The task is to find, among 12 crystals of space group P-42m, a crystal with a density of 5.143 g/cm³. The tolerance is 0.060 g/cm³. The calculations use PBEsol in VASP, one candidate at a time.

The table below lists the mean atomic mass of each candidate. These values are already known.

\begin{tabular}{lr}
\hline
candidate & mean atomic mass (u) \\
\hline
Ga4Sb2AsP & 79 \\
GaIn6BN8 & 55 \\
Zn5CdP4 & 56 \\
Ga5CuTe8 & 102 \\
Al4As2PN & 38 \\
AlGa2SbN4 & 43 \\
ZrTi3O8 & 30 \\
In4As2PN & 82 \\
AlGaIn2As4 & 78 \\
NaAgO & 49 \\
ScGaB2N4 & 24 \\
Y2ScAlN4 & 38 \\
\hline
\end{tabular}

We use a rule from earlier results for crystals of space group P-42m. In these crystals, the density mostly rises with the mean atomic mass. So a higher mean atomic mass points to a higher density. The first candidate is Al4As2PN. Its density comes out at 3.417 g/cm³. The value is too low. We therefore choose a crystal with a higher mean atomic mass. That crystal is In4As2PN, with 82 u. It gives 5.698 g/cm³. A linear estimate suggests a mean atomic mass of about 71 u. No remaining candidate is closer to this than AlGaIn2As4, at 78 u. The calculation gives 5.123 g/cm³. The result lies within the tolerance. So this is the crystal sought.